## Screening crystals that contain zirconium by heat capacity at 300 K

The aim is to find, among 11 crystals that contain zirconium, a crystal whose heat capacity at 300 K is 19.61 J/(K·mol of atoms) within 0.30 J/(K·mol of atoms). We use PET-OMAD-S in UPET and calculate one candidate at a time.

The known mean atomic mass of each candidate is given in the following table.

| candidate | structure | mean atomic mass (u) |
|---|---|---|
| ZrHg3 | Cu3Au type | 173.2 |
| ZrInN2 | P4/mmm | 58.5 |
| ZrRu | CsCl type | 96.1 |
| Zr3TaC4 | Pm-3m | 62.8 |
| ZrTi2C3 | Immm | 37.2 |
| ZrSi | Cmcm | 59.7 |
| ScZrN2 | P4/mmm | 41.0 |
| YZrB4 | Pmmm | 37.2 |
| ZrSiS | P4/nmm | 50.5 |
| ZrInNi2 | Heusler | 80.9 |
| ZrTi3N4 | Pm-3m | 36.4 |

Earlier work on crystals that contain zirconium shows that their heat capacities at 300 K mostly grow with their mean atomic masses, so the mean atomic mass of a candidate is a fair guide to its heat capacity at 300 K.

The search begins with YZrB4. Its calculated heat capacity at 300 K is 17.11 J/(K·mol of atoms).

This is too low, so we go to a crystal with a higher mean atomic mass: ZrInNi2, whose mean atomic mass is 80.9 u. It gives 24.57 J/(K·mol of atoms).

From the last two results, a linear estimate suggests a mean atomic mass of about 51.8 u. We take ZrSiS, the nearest remaining crystal at 50.5 u, and get 22.17 J/(K·mol of atoms).

Too high, so we pick a lower mean atomic mass. For ScZrN2, with 41.0 u, we get 19.08 J/(K·mol of atoms).

The search ends here without a match. Going by the results so far and the rule that guided the search, the crystal we want should have a mean atomic mass between 41.0 u and 50.5 u, but none of the candidates we have not yet tried falls in that range. The closest result was that of ScZrN2, at 19.08 J/(K·mol of atoms).